The band gap of crystals of four elements: a search for a wanted value

We now ask which of 11 crystals of four elements has a band gap of 1.507 eV, within 0.100 eV. The band gap is calculated with AM05+U in VASP 6.6.1, one candidate at a time. We take the crystal structures as relaxed earlier with r2SCAN.

The following table shows the mean atomic mass for all candidates, taken as known.

| candidate | mean atomic mass (u) |
|---|---|
| Li3Fe3PdO8 (R-3m) | 28 |
| Ti2FeNiO6 (R3) | 31 |
| Mg4ZnNi3O8 (P-6m2) | 29 |
| CaMnC2O6 (R-3) | 22 |
| La3Al2FeO9 (Cmmm) | 45 |
| Ba2NbFeO6 (P4/mmm) | 52 |
| VCuBr2F (P2/m) | 59 |
| Mg2ZnNiO4 (Pm) | 30 |
| Ti2AlCuO6 (R3) | 28 |
| ZrTiAl4O10 (Amm2) | 25 |
| CaMgC2O6 (R-3) | 18 |

Among crystals of four elements, a higher mean atomic mass has mostly gone together with a smaller band gap in earlier results. This helps us decide which candidate to try next.

We start the search with Ba2NbFeO6 and obtain 0.000 eV.

The result is below the target. We therefore choose a candidate with a lower mean atomic mass, namely La3Al2FeO9 at 45 u, and obtain 1.503 eV.

This is close enough to the target, so we have found the crystal in question.